Among 11 crystals of space group Pm, a crystal with a bulk modulus of 34.99 GPa, within 6.00 GPa, is sought. The candidates are calculated individually with MACE-MPA-0 in MACE. Values of the volume per atom, known from earlier calculations, are listed for all candidates below.

```
candidate    volume per atom (Å³)
Ga3In5Sb4P4                 28.82
HfNb3Si3Ge                  16.06
MgZnCd2Se4                  27.81
Ge3Sn4Pb                    31.33
NiAu2PdSi4                  15.13
HfSi2SnO8                   10.22
AlGa2BSb4                   26.75
CoPt5Si5Ge                  14.26
Y2SiGeO7                    13.83
Si2GeSnPbC3                 16.19
ZrHfSi2                     17.30
```

Earlier results for crystals of space group Pm show that those with a larger volume per atom mostly have a lower bulk modulus. This relation guides the choice of the next candidate.

The search starts with NiAu2PdSi4, and the result is 120.17 GPa.

The last value being too high, AlGa2BSb4 follows, with a larger volume per atom of 26.75 Å³. It returns 57.71 GPa.

On a linear estimate from the last two results, a volume per atom of roughly 30.98 Å³ is required. The nearest remaining candidate is Ge3Sn4Pb, at 31.33 Å³, which yields 35.68 GPa.

This crystal therefore meets the requirement, and the search concludes after three runs.